Screening crystals that contain cadmium by band gap

We set out to find which of 15 crystals that contain cadmium has a band gap of 1.88 eV, within 0.20 eV, calculating the band gap with HSE06 in VASP for one candidate at a time. Before these calculations, the crystal structures had been relaxed with PBEsol.

The mean atomic mass of every candidate is already known and is listed in the table below.

```
candidate                  mean atomic mass (u)
CdGeAs2 (Aem2)                             83.7
Zn4BeCdHg2Te4Se4 (Fmm2)                   100.7
K4CdP2 (R-3m)                              47.2
Cd6Te5Se (P-3m1)                          116.0
Cd2CuAg3Sn2Se8 (C2)                        92.6
MgCdTe2 (P-4m2)                            98.0
Cd4TeSe2S (P-42m)                          95.9
HfCd2SnO6 (Cm)                             61.8
Cd2GeSnP4 (Fmm2)                           67.5
CdCuAgSnSe4 (I-4)                          89.8
Cs2CdPbF6 (Fm-3m)                          69.9
CdCl2 (Pnnm)                               61.1
CsCdF3 (cubic perovskite)                  60.5
Zn5CdS6 (P3m1)                             52.6
Cd2SeS (P-4m2)                             84.0
```

For crystals that contain cadmium, previous results indicate that the band gap tends to be smaller where the mean atomic mass is higher, and the choice of the next candidate followed this trend.

1. Our starting point was CdCuAgSnSe4, for which the calculation gave 0.61 eV.
2. That was lower than wanted, so the search continued with Cs2CdPbF6, which has a lower mean atomic mass at 69.9 u. Its result was 5.14 eV.
3. A straight line through the last two results puts the target at a mean atomic mass of about 84.2 u. Of the remaining candidates, Cd2SeS comes nearest with 84.0 u, and it gave 1.83 eV.

With this result the sought crystal had been found, and no further candidates were examined.